The following runs, performed with PBE in the unnamed plane-wave code, seek the biaxial strain in the plane normal to [001] that brings the shortest interatomic distance of Cu2ZnSnS4 (I-4) to 2.313 Å, with a tolerance of 0.001 Å. Calculations are available only at the following settings: -0.57, 0, +0.88 and +1.23 %.

The search begins at 0 %, where the result is 2.317 Å.

So far the result is too high. It is known that stretching a crystal usually moves its atoms apart. The search therefore moves to −0.57 %, which yields 2.313 Å. With this result inside the tolerance, the search is complete after two runs.